Screening crystals of four elements for a target longitudinal speed of sound

This entry searches 13 crystals of four elements for a longitudinal speed of sound of 7.07 km/s within 0.10 km/s, calculating one candidate at a time by PBEsol in GPAW 26.7.0. The mean nearest-neighbour distance of each candidate is known from earlier calculations and is listed below.

| candidate | structure | mean nearest-neighbour distance (Å) |
|---|---|---|
| NaMg2AlSe4 | I-42m | 2.493 |
| SrAlSnH | P3m1 | 2.190 |
| Ag2PbAsI | P3m1 | 2.718 |
| Ca2MgCd3Sb4 | Cm | 2.915 |
| GaCuHg2Te4 | I-4 | 2.624 |
| ZnCdSn2As4 | I-4 | 2.521 |
| LuYSc2O6 | R3 | 2.110 |
| Y4AsPSe3 | P-6m2 | 2.785 |
| ScAlIn2O6 | R3 | 1.992 |
| GeSnTeSe | R3m | 2.852 |
| Al2In2SeS3 | Pm | 2.439 |
| MgSnAsP | I2_12_12_1 | 2.550 |
| Ag6AsPSe8 | Pm | 2.410 |

The choice is guided by a trend seen earlier for crystals of four elements. Where the mean nearest-neighbour distance is larger, the longitudinal speed of sound is mostly lower.

Beginning with NaMg2AlSe4, I get 4.04 km/s.

Too low. I therefore pick ScAlIn2O6, whose mean nearest-neighbour distance is smaller at 1.992 Å, and obtain 7.12 km/s.

With this result the crystal matches the target, and I stop.